Locating the biaxial strain in the (0001) plane at which Ti2FeNiO6 (R3) attains a target strain normal to the plane

Using VASP at the PBE level, we search for the biaxial strain in the (0001) plane at which Ti2FeNiO6 (R3) attains a strain normal to the plane of 2.47 %, to within 0.20 %. Runs are available exclusively at -2, -1, +1 and +2 %, and no intermediate settings were examined.

A first run is performed at -1 % and gives 1.41 %. The present value is too low. Because a crystal that is stretched in a plane usually gets thinner across it, the appropriate next setting is -2 %, and this yields 2.40 %. This value meets the target within the tolerance, and no further calculations are required.